A search was made for the biaxial strain in the (0001) plane that brought the volume per atom of In3Te4 (R-3m) to 29.911 Å³, within 0.020 Å³, using calculations with LDA in SIESTA 5.4.2. No settings other than 0, +0.8, +1.6 and +2.4 % could be used for the runs.

A first calculation was carried out at 0 % and gave 29.572 Å³. The current value was too low, and because stretching a crystal usually gives it more volume, the search turned to the side this implied. At +0.8 % the result was 29.755 Å³. A straight line through the last two results reached the target at about +1.48 %. The nearest available setting was +1.6 %, which gave 29.910 Å³. The value was within the tolerance, so the search concluded after three runs.